## Maximum zone-centre phonon frequency without LO shift among crystals of space group Cm

The candidates are 12 crystals of space group Cm. The goal is a maximum zone-centre phonon frequency without LO shift of 331.6 cm⁻¹, within 20.0 cm⁻¹. We calculate the maximum zone-centre phonon frequency without LO shift of one candidate after another, with MACE-MPA-0 in MACE 0.3.16.

The bulk modulus of every candidate is known from earlier calculations. Here they are.

| candidate | bulk modulus (GPa) |
|---|---|
| YSc2Al3N6 | 156.37 |
| Al2Cd3SnO8 | 141.39 |
| LuY3Si6N8O6 | 167.54 |
| AlIn3O6 | 109.66 |
| Si5Sn2Pb | 55.20 |
| Ga3InSb4 | 46.56 |
| Ta7WSi2C6 | 267.48 |
| Ba3HfTi2O9 | 104.17 |
| Al2Ga4P3N3 | 92.59 |
| HfFe5Ge2Sn2 | 83.02 |
| Si11Ge | 84.79 |
| MgZn4O5 | 127.22 |

Earlier results for crystals of space group Cm show that a higher bulk modulus mostly goes with a higher maximum zone-centre phonon frequency without LO shift. We use this to choose.

Ga3InSb4 is calculated first. Its maximum zone-centre phonon frequency without LO shift is 198.8 cm⁻¹. The result is below the target. We pick a crystal with a higher bulk modulus. This is Si11Ge, at 84.79 GPa. It gives 412.9 cm⁻¹. From the last two results, a straight line points to a bulk modulus near 70.27 GPa. HfFe5Ge2Sn2 is nearest among the rest, at 83.02 GPa. It gives 205.9 cm⁻¹. Step back over the results. The rule and the values so far bound the bulk modulus from 83.02 GPa to 84.79 GPa. No untried candidate fits inside these bounds. Best value reached: 412.9 cm⁻¹, for Si11Ge. Runs made in total: three runs.